We are given 12 crystals of three elements and need one with a bulk modulus of 142.80 GPa, to within 7.00 GPa. Candidates are calculated one by one using PET-MAD-S 1.6 in UPET 0.3.1. For each candidate, the mean nearest-neighbour distance from earlier calculations is listed here.

```
candidate	structure	mean nearest-neighbour distance (Å)
In2CS	P3m1	2.2754
HgPbTe2	R-3m	3.1353
ZrMoN2	Pnnm	2.2354
NaLiCl2	P4/mmm	2.6953
SiSn3Se8	C2/m	2.5450
CaCuAs	I4_1md	2.6321
HfMoO5	Cm	1.8378
LaPtSb	P-6m2	2.8854
Zr4C3N	Pm-3m	2.3432
Si21GeSn2	Cmm2	2.3728
TiVSi4	Amm2	2.4563
ZnSiSb2	I-42d	2.6037
```

For crystals of three elements, a larger mean nearest-neighbour distance mostly goes with a lower bulk modulus, as earlier results show. We use this to choose.

A first calculation on SiSn3Se8 returns 46.11 GPa. Too low, then. Next is ZrMoN2, whose mean nearest-neighbour distance of 2.2354 Å is smaller, and it yields 280.05 GPa. By a straight line through the two latest results, the target lies near a mean nearest-neighbour distance of 2.4170 Å. Trying TiVSi4 (2.4563 Å) gives 140.60 GPa. Since this crystal meets the target, the search is complete after three runs.